**The strain along [110] under uniaxial stress needed for a target volume per atom in K2TaCl6 (Fm-3m)**

For K2TaCl6 (Fm-3m) we search for the strain along [110] under uniaxial stress that gives a volume per atom of 27.27 Å³ within 0.02 Å³. Each run is a PET-MAD-S 1.6 calculation in UPET. Calculations can be done at 0, +1, +2 and +3 %, and at no other setting.

A first calculation at 0 % yields 26.93 Å³. The value so far is too low. Since stretching a crystal usually gives it more volume, the next setting to try is +1 %, which gives 27.06 Å³. Drawing a straight line through the last two points puts the target near +2.6 %. So we go to +3 %, which gives 27.27 Å³. This is within the tolerance, and the search is complete after three runs.